# Which value of the thickness of a hydrogen-capped film with (10-10) faces gives C (P6_3/mmc) the required ionisation energy

Here is a search problem. For C (P6_3/mmc), at which thickness of a hydrogen-capped film with (10-10) faces does the ionisation energy come to 3.64 eV within 0.03 eV? The runs use r2SCAN+D4 in VASP. The structures used here were relaxed beforehand with PBEsol. The available settings are limited to 4.3, 6.5, 8.7 and 10.8 Å.

As a starting point we take 10.8 Å, which gives 2.97 eV. We began at one end of the range and got a value below the target. The search can only continue in one direction now. Trying 8.7 Å gives 3.08 eV. The last step went the right way but not far enough, so we go further to 6.5 Å. This gives 3.28 eV. Since the last change went the right way but not far enough, the next setting is 4.3 Å. It gives 3.64 eV. That is within the tolerance of the target, so no further runs are needed.